To find which of 12 crystals that contain carbon reaches a density of 10.96 g/cm³ within 0.30 g/cm³, we ran PET-OMat-S calculations in UPET 0.3.1, one candidate at a time. Each candidate's mean atomic mass was available before the search:

| candidate | mean atomic mass (u) |
|---|---|
| Hf3W3C5 (Cm) | 104.3 |
| Si2Ge3Sn2C (Cm) | 65.4 |
| PtSiC (half-Heusler) | 78.4 |
| TaGaC2 (P6_3mc) | 68.7 |
| Si2SnC5 (Cm) | 29.4 |
| TaNbC2 (P3m1) | 74.5 |
| TiC (P6_3/mmc) | 29.9 |
| Si2C (Imma) | 22.7 |
| Ge2Sn3C (I-4m2) | 85.6 |
| TiNbPC (R3m) | 45.9 |
| ZrHf2C2N (P2/m) | 81.0 |
| Mo3SiC4 (P-43m) | 45.5 |

Among crystals that contain carbon, a higher mean atomic mass had mostly gone with a higher density in earlier results, and we chose candidates accordingly.

The first candidate was TiC, and its density came out as 4.08 g/cm³. The value was below the target. We moved to a higher mean atomic mass and took ZrHf2C2N (81.0 u), which gave 10.83 g/cm³. It was within the tolerance, so this crystal was the one sought and the search stopped.